I wanted to know at which pressure the lattice parameter a of CoNi3Si8 (Pmmm) would come to 3.7316 Å, within 0.0050 Å. This was worked out with PBEsol calculations in VASP 6.6.1. The only settings at which runs could be carried out were 0, 5, 10 and 15 GPa.

The first setting tried was 0 GPa, and the result was 3.7935 Å. At this point the value was too high. From physics, pressure usually shortens the lattice parameters. Following this, 5 GPa was run next and gave 3.7597 Å.

The last two runs, joined by a straight line, pointed to about 9.2 GPa. Since the nearest available setting was 10 GPa, the run was made there. It gave 3.7305 Å. This result was close enough to the target of 3.7316 Å, and the search was stopped after three runs.